### Search over strain along [110] under uniaxial stress for a wanted minimum optical phonon frequency in Zn2Au (I4/mmm)

Which strain along [110] under uniaxial stress brings the minimum optical phonon frequency of Zn2Au (I4/mmm) to 110 cm⁻¹ within 1 cm⁻¹? PBEsol runs in VASP decide it. Choice of setting is restricted to 0, +0.75, +1.5 and +2.25 %.

Run 1, at 0 %, gives 115 cm⁻¹.

With the first run at an end of the range and its value too high, only one direction is left. Running +0.75 % gives 110 cm⁻¹. This is within tolerance, and the search ends after two runs.